The aim is the pressure at which PbZrO3 (Amm2) has a mean nearest-neighbour distance of 2.1114 Å, within 0.0005 Å. Runs with PET-OMat-S in UPET are used to find it. The available settings are limited to 0, 1.5, 3 and 6 GPa.

The search starts at 3 GPa, which gives 2.1075 Å. So far the value was too low. The next setting, 0 GPa, lies on the side indicated by the fact that pressure usually brings the atoms closer together. Its result was 2.1127 Å.

The results at 0 GPa and 3 GPa bracket the target. At 1.5 GPa, between them, the value is 2.1103 Å. Settings 0 GPa and 1.5 GPa are neighbours, and the target of 2.1114 Å lies between their results. Neither result falls within the tolerance. The closest is 1.5 GPa, with 2.1103 Å. A linear interpolation between the two reaches the target at about 0.8 GPa.